Finding the biaxial strain in the (100) plane that sets the density of HfWO5 (Cm)

At which biaxial strain in the (100) plane does the density of HfWO5 (Cm) reach 7.474 g/cm³, within 0.006 g/cm³? Calculations with PBEsol in VASP answer this. Only the values -0.5, 0, +0.5 and +1 % can be sampled in the calculations.

The starting point is 0 %. It gives 7.430 g/cm³. The last value was too low. It is known that stretching a crystal usually lowers its density. This points to -0.5 % as the next setting. The run gave 7.473 g/cm³. The value is within the tolerance. No further runs are needed. The search took two runs.